Searching among crystals that contain palladium for a chosen maximum zone-centre phonon frequency without LO shift

Out of 10 crystals that contain palladium, one is sought whose maximum zone-centre phonon frequency without LO shift equals 259.11 cm⁻¹ within 5.00 cm⁻¹. The maximum zone-centre phonon frequency without LO shift is computed candidate by candidate with PET-OMat-S in UPET 0.3.1.

The following table gives the known mean atomic mass of each candidate.

```
candidate,mean atomic mass (u)
MnFeNi4Pd2 (P4/mmm),69.80
ScZrPd4 (F-43m),93.64
FePd9 (P-6m2),101.36
CaPd2 (cubic Laves),84.31
NiAuPd2 (P3m1),117.13
CoCuPdSn (P3m1),86.90
Sr2PdO3 (Immm),54.94
NiPdTeSe (P3m1),92.92
NiPdSi (P6_3/mmc),64.40
NiPdGe2 (P2_1/m),77.59
```

For crystals that contain palladium, the maximum zone-centre phonon frequency without LO shift has mostly decreased as the mean atomic mass increased in earlier results. The choice of the next candidate follows this pattern.

The first candidate is NiPdGe2. Its maximum zone-centre phonon frequency without LO shift comes out as 246.21 cm⁻¹.

This result is too low. A crystal with a lower mean atomic mass is taken next. This is MnFeNi4Pd2, with a mean atomic mass of 69.80 u, and it gives 256.58 cm⁻¹.

This crystal meets the target of 259.11 cm⁻¹ within the tolerance. Two runs were needed in total.